## Search over strain along [1-100] under uniaxial stress for a prescribed volume per atom of Si3N4 (P6_3/m)

To identify the strain along [1-100] under uniaxial stress giving a volume per atom of 10.450 Å³ (tolerance 0.009 Å³) for Si3N4 (P6_3/m), we performed r2SCAN calculations in VASP at several settings. Runs are available at 0, +1.2, +2.4 and +3.6 % and at no other settings.

We began at +3.6 %, which yields 10.574 Å³. The current value is too high. As stretching a crystal usually gives it more volume, the appropriate next setting is +1.2 %, and this yields 10.455 Å³. With the target of 10.450 Å³ now matched within the tolerance, the search ends after two runs.